# A search for a target volume per atom of ScNi (CsCl type) by adjusting the biaxial strain in the (001) plane

Using r2SCAN in VASP, we search for the biaxial strain in the (001) plane that gives ScNi (CsCl type) a volume per atom of 16.1 Å³, within 0.1 Å³. At settings other than -3, -1.5, 0, +1.5 and +3 %, no runs could be done.

The first run, at −1.5 %, gives 15.4 Å³. Up to this point the value was too low. It is known that stretching a crystal usually gives it more volume, so the search moved to +1.5 % and obtained 15.9 Å³. A straight line through the last two runs reaches the target at about +2.7 %. The nearest available setting is +3 %, which gives 16.1 Å³. This meets the target within the tolerance, which ended the search.